Searching crystals of two elements for one with the wanted elastic constant C44

The question was which of 9 crystals of two elements has an elastic constant C44 of 89.49 GPa, to within 4.00 GPa. I calculated the elastic constant C44 for one candidate at a time with optB88-vdW in SIESTA 5.4.2.

The table below gives the volume per atom for each candidate, taken from earlier calculations.

```
candidate     structure  volume per atom (Å³)
TiPt          CsCl type                16.044
GaF3               R-3c                11.311
NaCu2       cubic Laves                15.508
Ti2Co      antifluorite                16.068
AlF3               R-3c                10.500
AlRu          CsCl type                13.787
InF3               R-3c                13.863
YPb3         Cu3Au type                29.567
HfN           rock salt                11.742
```

Among crystals of two elements, a larger volume per atom usually goes with a lower elastic constant C44, at least in earlier results. That steered which candidates I picked.

I started with TiPt, which came out at 52.34 GPa. Too low, so I moved to a crystal with a smaller volume per atom, namely AlF3 (10.500 Å³), which gave 88.54 GPa. This crystal fits the target, so no further candidates needed checking.